The aim of this series is to determine at which pressure the density of ZrHf3O8 (Pmm2) reaches 9.499 g/cm³, within 0.020 g/cm³. Calculations with MACE-MPA-0+D3(BJ) in MACE are used to answer this. The runs are restricted to 0, 2, 4 and 6 GPa, and no other settings are available.

The initial run was made at 0 GPa and produced 9.347 g/cm³. Because pressure raises the density, a value that is too low indicates which side of the range to pursue. The run at 2 GPa was chosen on that basis and yields 9.448 g/cm³. The last step went in the right direction but not far enough, so the next run was made further on, at 4 GPa. It gave 9.546 g/cm³. The search ends without a setting that satisfies the tolerance. The target of 9.499 g/cm³ falls between the results for the adjacent settings 2 GPa and 4 GPa, and both remain outside the tolerance. Of these, 4 GPa comes closest, giving 9.546 g/cm³. A straight line between the two results would reach the target at about 3.0 GPa.